Among 13 crystals that contain copper, is there one whose density comes to 9.62 g/cm³, within 0.20 g/cm³? The density of each candidate is worked out in turn, using PBEsol in VASP 6.6.1.

The mean atomic mass of each candidate is already known, and is listed below.

```
candidate      structure  mean atomic mass (u)
LaCuTeS           P2_1/c                  90.5
CoNi4Cu3O8          R-3m                  38.3
Cs2DyCuCl6         Fm-3m                  70.5
ScCuTeO             Pmm2                  63.0
CuSiO3               R3c                  27.9
Cu3BiO4            I-42m                  58.0
HfTiCuP3            Pmm2                  63.8
Ti3CrCu2S8          R-3m                  41.4
Cu2S        antifluorite                  53.1
TiNbAl5Cu         P4/mmm                  42.4
Hf2CuAuSi4         P-4m2                  91.2
LaCdCuPt           F-43m                 127.5
GaCuF4              R-3m                  34.9
```

Previous results for crystals that contain copper suggest a useful rule: where the mean atomic mass is higher, the density is mostly higher too. The search makes use of this.

The first candidate is HfTiCuP3, with a density of 7.08 g/cm³. Too low, so we turn to a higher mean atomic mass, choosing Hf2CuAuSi4 (91.2 u), which gives 9.74 g/cm³. This is the crystal being sought, so the search ends here.